# Adjusting the biaxial strain in the (001) plane to set the density of TaNb3N4 (Pmm2)

In this section, the biaxial strain in the (001) plane was sought at which the density of TaNb3N4 (Pmm2) reached 10.33 g/cm³ to within 0.01 g/cm³. The runs were made with PBEsol in VASP 6.6.1. No settings other than -1.5, -1, -0.5 and 0 % could be used for the runs.

The search began at 0 %, where the value came out at 10.26 g/cm³.

So far the result had been too low. It is known that stretching a crystal usually lowers its density. The search therefore moved to -1 %, and this gave 10.40 g/cm³.

The last two runs, joined by a straight line, pointed to about -0.50 %. The next run was therefore made at -0.5 %, the nearest setting available, and gave 10.33 g/cm³.

With this value inside the tolerance, the search was complete after three runs.